Pressure as a means to set the density of AlGaIn2S6 (P-6m2)

At which pressure does the density of AlGaIn2S6 (P-6m2) come to 4.238 g/cm³, within 0.009 g/cm³? This is answered with PBEsol in VASP. The available runs are limited to 0, 0.5, 1 and 2 GPa.

At 0 GPa, the first run gives 4.171 g/cm³. The next run uses 0.5 GPa and gives 4.196 g/cm³. This choice follows from the last result, which was too low, and from the fact that pressure raises the density. A straight line through the last two points crosses the target at about 1.34 GPa. The run at 1 GPa, the nearest setting, gives 4.221 g/cm³. The target is not yet reached, though the step went the right way. The next run at 2 GPa gives 4.268 g/cm³. The settings 1 GPa and 2 GPa are neighbours. The target of 4.238 g/cm³ lies between their results. Neither result is within the tolerance. The closest is 1 GPa, with 4.221 g/cm³. A straight line between the two results reaches the target at about 1.36 GPa.

All runs described above are collected in the following table. They appear in the order of calculation.

```
pressure (GPa)  density (g/cm³)
0                         4.171
0.5                       4.196
1                         4.221
2                         4.268
```